Which of these 12 crystals of space group P1 has a formation energy of -1.893 eV/atom, within 0.070 eV/atom? To find out, we calculate the formation energy candidate by candidate, with PBEsol in Quantum ESPRESSO 7.5.

We already know the mean atomic mass of each crystal, and the table gives these values.

| candidate | mean atomic mass (u) |
|---|---|
| AlGa6InN8 | 42.0 |
| AuPtGe5Sn3 | 111.1 |
| AlIn4SbAsP3 | 77.6 |
| Ba2PbAs2O8 | 58.4 |
| In12Bi2SbAs3P6 | 97.0 |
| PtSn3P2 | 102.2 |
| Ge3Se4O2 | 62.9 |
| Na3LiVInO6 | 28.1 |
| LiAgCO3 | 29.1 |
| Mg3ZnCd2O6 | 38.3 |
| Zn2Cd3Hg5Te10 | 137.3 |
| Al6Ga4In2As3P9 | 48.9 |

Among crystals of space group P1, a higher mean atomic mass has mostly gone together with a higher formation energy in earlier results. This helps us decide which candidate to try next. We begin with AlGa6InN8, which gives -0.623 eV/atom. We are above the target, and a crystal with a lower mean atomic mass comes next: Na3LiVInO6, at 28.1 u. Its result is -1.929 eV/atom. The result lies within the tolerance, which makes this the crystal sought. No further candidates need to be checked.